## Which of the crystals of space group R3m has the wanted maximum zone-centre phonon frequency without LO shift?

Among 12 crystals of space group R3m, one with a maximum zone-centre phonon frequency without LO shift of 349.1 cm⁻¹, within 20.0 cm⁻¹, is wanted. The calculations are done with PBE in VASP, candidate by candidate. The mean nearest-neighbour distance of each candidate is known from earlier calculations and is listed below.

| candidate | mean nearest-neighbour distance (Å) |
|---|---|
| CsRbICl | 3.546 |
| InBSbAs | 2.323 |
| Ga5As2P3 | 2.407 |
| NbVCO | 2.102 |
| TiSnPb2O6 | 2.088 |
| HgCdTe2 | 2.872 |
| MgAlGaO4 | 1.946 |
| ScZnGaO4 | 1.990 |
| MgAlInO4 | 1.960 |
| BaCO3 | 1.595 |
| In2O3 | 2.153 |
| Zn4SeS3 | 2.369 |

Earlier results for crystals of space group R3m show that those with a larger mean nearest-neighbour distance mostly have a lower maximum zone-centre phonon frequency without LO shift. We use this to guide the choice of the next candidate.

A first calculation for TiSnPb2O6 gives 739.4 cm⁻¹. That is too high. Moving to a larger mean nearest-neighbour distance, we take HgCdTe2, whose mean nearest-neighbour distance is 2.872 Å. Its result is 131.6 cm⁻¹. The linear estimate from the last two results is a mean nearest-neighbour distance of about 2.591 Å. The closest remaining candidate is Ga5As2P3, with 2.407 Å, and it yields 360.6 cm⁻¹. This result meets the tolerance, so this crystal is the one we wanted.